Using MACE 0.3.16 with MACE-MPA-0, I searched for the biaxial strain in the (001) plane at which the volume per atom of AlGa3In2As6 (Cm) comes to 26.095 Å³, within 0.020 Å³. For this check, the available settings are 0, +0.5, +1 and +1.5 %, so the answer has to come from one of those.

First run at 0 %: 25.688 Å³. The value so far is too low. Since stretching a crystal usually gives it more volume, the next run goes to +1 %, which gives 25.962 Å³. A linear estimate gives about +1.49 %. The closest available setting is +1.5 %, with 26.096 Å³. Good enough. The search ends here, after three runs in total.